Finding the biaxial strain in the (0001) plane that gives Al6SbAs5 (P3m1) a chosen band gap

The goal is a band gap of 1.21 eV for Al6SbAs5 (P3m1), with a tolerance of 0.01 eV. We vary the biaxial strain in the (0001) plane and calculate each case with HSE06@PBE in GPAW. Before these calculations, each structure had been relaxed with PBE. The choice is restricted. Runs are possible at -0.5, 0, +0.5 and +1 %, and not at values in between.

At −0.5 %, the starting point, the value comes out as 1.15 eV. The opening run, at one extreme of the settings, fell short of the target. Because of this, only settings on one side are left. We try 0 % next and obtain 1.22 eV. This meets the target of 1.21 eV within the tolerance. The search took two runs.